We look for the strain along [010] under uniaxial stress at which the volume per atom of Al2Ga2SbAs3 (Amm2) reaches 23.834 Å³, within 0.010 Å³, using GFN1-xTB in tblite. Runs can only be done at -0.75, 0, +0.75 and +1.5 %.

Starting at 0 %, the calculation yields 23.908 Å³.

The value so far is too high. Since stretching a crystal usually gives it more volume, the next run uses −0.75 %, which gives 23.840 Å³.

The target of 23.834 Å³ is thus met within the tolerance after two runs.